# Crystals of four elements: screening for a target minimum direct gap

Of 9 crystals of four elements, the one whose minimum direct gap equals 2.966 eV to within 0.100 eV is to be identified. Calculations are done singly, with PBEsol using VASP 6.6.1.

The volume per atom of each candidate is known from earlier calculations and is listed below.

| candidate | structure | volume per atom (Å³) |
|---|---|---|
| GaInAg2O4 | P-3m1 | 13.26 |
| Mg4ZrSnO8 | P2/m | 11.28 |
| BeAg2SnS4 | I-42m | 20.50 |
| SrCdSn2P4 | I-4 | 27.61 |
| ZnAg2SnS4 | I-4 | 22.27 |
| Zr2SnPb3O9 | Cm | 14.28 |
| KLaHf2O6 | Pmm2 | 13.64 |
| Zn2Cd4Se5S | P3m1 | 25.67 |
| LiInW2O8 | P2 | 11.60 |

In earlier work on crystals of four elements, crystals with a larger volume per atom have mostly shown a smaller minimum direct gap. The next candidate is chosen with this in mind.

The search began with KLaHf2O6. Its minimum direct gap came out as 3.709 eV. As the value is too high, the search moved to a larger volume per atom, choosing Zr2SnPb3O9 (14.28 Å³). The calculation gave 2.980 eV. The result matches the target of 2.966 eV, so this is the crystal that was looked for. The search took two runs.